Target: a Debye temperature of 133.98 K, within 20.00 K, among 8 crystals that contain rhenium. Each candidate is calculated separately with r2SCAN in VASP. Earlier calculations give the following values of the mean nearest-neighbour distance for the candidates.

| candidate | structure | mean nearest-neighbour distance (Å) |
|---|---|---|
| ReO3 | ReO3 type | 1.883 |
| ReMoO6 | P4mm | 1.819 |
| OsRe7 | P-6m2 | 2.728 |
| K2ReBr6 | Fm-3m | 2.781 |
| Cs2ReCl6 | Fm-3m | 2.661 |
| K2ReI6 | Fm-3m | 3.021 |
| OsRe | Pmma | 2.694 |
| Os7Re | P-6m2 | 2.677 |

The selection uses a trend seen in earlier results for crystals that contain rhenium: a larger mean nearest-neighbour distance mostly comes with a lower Debye temperature.

ReMoO6 is taken first. Result: 572.03 K.

The value is above the target. The next candidate, OsRe7, has a larger mean nearest-neighbour distance (2.728 Å) and gives 413.22 K.

This is too high, so a crystal with a larger mean nearest-neighbour distance is next: K2ReI6, with a mean nearest-neighbour distance of 3.021 Å. It gives 106.64 K.

Too low. Moving to a smaller mean nearest-neighbour distance, K2ReBr6 (2.781 Å) is calculated next and gives 141.51 K.

With a deviation from 133.98 K inside the tolerance, this crystal is the one sought.